### TaAgN2 (R-3m): solving for the biaxial strain in the (0001) plane that yields a given minimum direct gap

This search looks for the biaxial strain in the (0001) plane that brings the minimum direct gap of TaAgN2 (R-3m) to 1.52 eV within 0.01 eV, using VASP with r2SCAN. You can choose from -1, 0, +1 and +2 %. Other settings cannot be run.

We start at 0 % and get 1.48 eV. That is too low, and one run does not tell us which way to go, so we try +1 % next. It gives 1.52 eV. The result falls within the tolerance, which completes the search.